We want to find the biaxial strain in the (001) plane at which WMoO6 (P4mm) has a maximum zone-centre phonon frequency without LO shift of 1039.3 cm⁻¹, to within 2.0 cm⁻¹. The calculations use PET-MAD-S 1.6 in UPET 0.3.1. Keep in mind that the runs are limited to -1.5, -1, -0.5 and 0 %.

At 0 %, the first result is 991.4 cm⁻¹. We started at the edge of the range and landed too low. From here the search can only go one way, so we try −0.5 %. This gives 1006.9 cm⁻¹. The last two runs, joined by a straight line, point to roughly −1.55 %. We take −1.5 %, the nearest option, which gives 1039.6 cm⁻¹. This lands close enough to 1039.3 cm⁻¹, and we stop.